### Screening crystals of four elements by effective hole mass

Among 14 crystals of four elements I want to find one with an effective hole mass of 0.32 mₑ, within 0.06 mₑ. The effective hole mass is computed with PBE in the unnamed code for one candidate after another. From earlier calculations I already know the band gap of each candidate:

```
candidate     structure  band gap (eV)
Cd4Pb2TeS5         P3m1           0.90
YSc2Al2N5           R3m           0.38
Sc4Al3InN8         C2/m           1.07
ZnPbTeSe           P3m1           0.74
ZrHfSn2O8          Pmmm           1.78
Zn4CdGeO6            Cm           0.79
Ca2Be4As3P           Cm           0.62
Mg2ZnCdS4            Cm           2.24
Mg2Zn3Te3Se2        R3m           0.68
MgZn3Cd2O6         P31m           0.69
YSc4AlN6             C2           0.31
Li2Mn3CdO8         R-3m           0.93
Si2GeSn3C4           P1           0.61
Sc2Al3InN6         P3m1           1.62
```

Earlier results for crystals of four elements show that those with a larger band gap mostly have a larger effective hole mass. I use this to guide my choice. Starting with ZrHfSn2O8, I get 1.78 mₑ. Too high, then. I move to Ca2Be4As3P, whose band gap is smaller at 0.62 eV, and get 0.23 mₑ. From a linear estimate based on the last two results, the target should lie near a band gap of 0.69 eV. The closest remaining candidate is MgZn3Cd2O6 (0.69 eV). It gives 0.44 mₑ. That is too high, so I turn to a crystal with a smaller band gap: Mg2Zn3Te3Se2, at 0.68 eV. It gives 0.28 mₑ. This is near enough to 0.32 mₑ, and I take this crystal as the one sought.